This section determines the pressure that gives CuSn3 (C2/m) a density of 8.23 g/cm³, within 0.03 g/cm³, from LDA calculations in SIESTA. The available settings are limited to 0, 2, 4 and 6 GPa.

We start at 0 GPa and obtain 7.83 g/cm³. The current value is too low. Since pressure raises the density, the next run uses 4 GPa and gives 8.24 g/cm³. This value is within the tolerance, which ends the search.